Which of the crystals that contain molybdenum has the wanted density of states near the Fermi level?

Here the question is which of 13 crystals that contain molybdenum has a density of states near the Fermi level of 1.00 states/eV per atom, within 0.02 states/eV per atom. To answer it, I calculate the density of states near the Fermi level with PW91 in Quantum ESPRESSO 7.5, one crystal at a time. The crystal structures used here had already been relaxed with PBE.

The following list shows the mean atomic mass of all candidates, which is available before the search begins.

| candidate | structure | mean atomic mass (u) |
|---|---|---|
| ReMo | CsCl type | 141 |
| TiMoCN | R3m | 42 |
| TaWMo2 | Cmm2 | 139 |
| Ru2Mo2CN3 | P3m1 | 56 |
| ReMo | Cmm2 | 141 |
| WMoN2 | P-3m1 | 77 |
| Hf3MoC2N2 | P4mm | 85 |
| MoN | WC type | 55 |
| GaMo3 | Pm-3n | 89 |
| HfMoCN | R3m | 75 |
| ZrCu6Mo | Pmm2 | 71 |
| Ta2Mo2CN3 | P3m1 | 76 |
| Nb2Mo2CN3 | P3m1 | 54 |

Within crystals that contain molybdenum, the earlier data show that a higher mean atomic mass usually means a higher density of states near the Fermi level. This guides which crystal I look at next.

First I calculate GaMo3, which gives 0.48 states/eV per atom. The value falls short of the target, so I move to ReMo (CsCl type), whose mean atomic mass of 141 u is higher. The calculation gives 0.99 states/eV per atom. This is the crystal I was looking for, so the search ends here.